Which of 9 crystals of three elements has a bulk modulus of 339.35 GPa, within 10.00 GPa? The bulk modulus is calculated with PET-OMat-S in UPET, one candidate at a time.

For every candidate, the mean nearest-neighbour distance is already available from previous calculations and is listed below.

| candidate | structure | mean nearest-neighbour distance (Å) |
|---|---|---|
| TaV4N5 | P-6m2 | 2.0922 |
| HfTiN | Pmn2_1 | 2.1503 |
| BaCa2S3 | P-3m1 | 2.9468 |
| Ni3P2Cl2 | C2/m | 2.2889 |
| GaBP2 | R3m | 2.0808 |
| ZrV2C | Cmcm | 2.2803 |
| VMn5Co4 | P4/mmm | 2.4783 |
| NaNbSe2 | P6_3/mmc | 2.7229 |
| Ta5CrC6 | C2/m | 2.2025 |

Earlier results for crystals of three elements show that those with a larger mean nearest-neighbour distance mostly have a lower bulk modulus. This guides the choice of candidates. Starting with BaCa2S3, the bulk modulus comes out at 50.44 GPa. The result is below the target. We move to a smaller mean nearest-neighbour distance and take TaV4N5 (2.0922 Å), which gives 346.08 GPa. It meets the target 339.35 GPa, and the search ends with this crystal.